The task is to find which of 11 crystals that contain zirconium has a band gap of 5.09 eV, within 0.20 eV. The band gap is calculated one candidate at a time with RPBE in GPAW. For the crystal structures, a relaxation with another method, PBE, was done first. What we did know from the start is the mean atomic mass of each crystal:

```
candidate           mean atomic mass (u)
ZrHf2TaSi8 (C222)                   71.2
ZrSn3O8 (Fmm2)                      47.9
Zr2HfWS8 (C2/m)                     66.8
ZrSi3O8 (P3)                        25.3
ZrSi2O6 (C222)                      27.0
Zr3GeO8 (I-42m)                     39.5
Zr3O (P6_322)                       72.4
ZrTiSiSnO8 (I-4m2)                  34.5
NaLaZr2O6 (Pmm2)                    44.0
ZrTiO4 (Cmmm)                       33.8
ZrTa2Si6 (C222)                     69.1
```

A helpful pattern from earlier work on crystals that contain zirconium is that those with a higher mean atomic mass mostly have a smaller band gap. We can use that to decide which candidate to try.

The search begins with ZrHf2TaSi8. Its band gap is 0.00 eV.

The value is too low. Going to a lower mean atomic mass leads to ZrSi3O8 at 25.3 u, which gives 5.19 eV.

This crystal is the answer, since its result is within the tolerance of the target.